Target: a mean nearest-neighbour distance of 2.7428 Å for Zr2V2ReW (C2/m), within 0.0010 Å. The shear strain between [010] and [100] is varied in PET-OMAD-S runs with UPET. Settings are limited to 0, +1.5, +3 and +4.5 %.

First run at 0 %: 2.7476 Å. Because the first run already sits at the end of the available range and its result is too high, the search continues on the one remaining side with +1.5 %, which yields 2.7424 Å. This is within tolerance of the target, so the search ends.